**Matching a required minimum optical phonon frequency within crystals that contain arsenic**

We search 10 crystals that contain arsenic for a minimum optical phonon frequency of 93.13 cm⁻¹ within 2.00 cm⁻¹, running revPBE+D3(BJ) in CP2K 2026.2 on one candidate after another. The following table gives the volume per atom of the candidates, taken from earlier calculations.

```
candidate    structure  volume per atom (Å³)
Al3B2As3P2        Imm2                17.482
Al3In2As3P2       Imm2                23.368
In2AsN           P-4m2                21.456
In2SbAs          P-4m2                31.453
Al3As2P           P3m1                21.332
As2Te2S            R3m                23.496
AlInSbAs            Pm                28.078
As2Se3            C2/m                22.041
AlInAsP           P3m1                23.655
Al2AsP            R-3m                16.239
```

Earlier results for crystals that contain arsenic show that a larger volume per atom mostly goes with a lower minimum optical phonon frequency. This guides the choice of the next candidate.

1. We start with As2Te2S, which gives 16.21 cm⁻¹.
2. That is too low, so the next candidate has a smaller volume per atom: Al3B2As3P2, at 17.482 Å³. It gives 66.30 cm⁻¹.
3. Below target. Next comes Al2AsP, with a smaller volume per atom (16.239 Å³), and the result is 160.61 cm⁻¹.

After three runs, the search stops with no hit. The rule that guides it points to a volume per atom from 16.239 Å³ to 17.482 Å³, and the remaining candidates all lie outside that window. Al3B2As3P2 comes closest, with 66.30 cm⁻¹.